Calculations with GLLB-SC in GPAW are run on one candidate at a time to find which of 8 sheets that contain molybdenum has an effective hole mass of 0.891 mₑ, within 0.030 mₑ. Structural relaxation was done in a separate, earlier step with PBE+D3(BJ), and the values here were computed on the resulting structures.

The following table lists the candidates together with their minimum direct gap, which earlier calculations had already provided.

<table>
<tr><th>candidate</th><th>form</th><th>minimum direct gap (eV)</th></tr>
<tr><td>WMoSe4</td><td>4 layers</td><td>1.6</td></tr>
<tr><td>MoS2</td><td>single layer</td><td>2.4</td></tr>
<tr><td>MoSe2</td><td>2 layers</td><td>2.0</td></tr>
<tr><td>MoTeSe</td><td>3 layers</td><td>1.5</td></tr>
<tr><td>Mo2Se3S</td><td>single layer</td><td>2.2</td></tr>
<tr><td>Mo2TeSeS2</td><td>2 layers</td><td>0.8</td></tr>
<tr><td>W2MoTeS5</td><td>2 layers</td><td>1.5</td></tr>
<tr><td>W2MoSe3S3</td><td>single layer</td><td>2.3</td></tr>
</table>

Among sheets that contain molybdenum, earlier results indicate that a larger minimum direct gap mostly goes with a smaller effective hole mass, so the search was steered by the minimum direct gap of each candidate.

For Mo2TeSeS2, the first crystal tried, the result is 1.495 mₑ.

To bring the value down, the search turns to WMoSe4, which has a larger minimum direct gap of 1.6 eV. Its result is 0.875 mₑ.

This crystal is the one that was looked for, and the search stopped here.